Searching crystals of space group Cm that contain chlorine for a crystal with a given band gap

Our aim is a crystal with a band gap of 1.296 eV, within 0.100 eV, among 12 crystals of space group Cm that contain chlorine. We calculate candidates one after the other with PBE+D3(BJ) in GPAW.

The following table gives the known mean atomic mass for each candidate.

```
candidate,mean atomic mass (u)
SbPN2Cl4,40.3
BiPN2Cl4,51.2
NbBr2Cl2,64.7
VBrCl,55.4
AsPN2Cl4,34.5
ZnFeAsCl,57.9
As2P5Cl3,41.1
Mg2BrCl3,39.1
VInN2Cl2,44.1
NbWN2Cl2,62.6
GaCuBr2Cl2,60.7
MnZnAsCl,57.7
```

Earlier results for crystals of space group Cm that contain chlorine show that those with a higher mean atomic mass mostly have a smaller band gap, and this guides the choice. Our first calculation, for NbBr2Cl2, yields a band gap of 0.862 eV. Too low. We therefore turn to GaCuBr2Cl2, whose mean atomic mass is lower at 60.7 u, and obtain 0.586 eV. This time the rule of thumb fails: GaCuBr2Cl2 moves the result away from the target. We keep in mind that mean atomic mass is not all that counts and go on. To bring the value up, we take VBrCl, a crystal with a lower mean atomic mass of 55.4 u. The result is 1.238 eV. This crystal is the one the search looks for, so it ends here.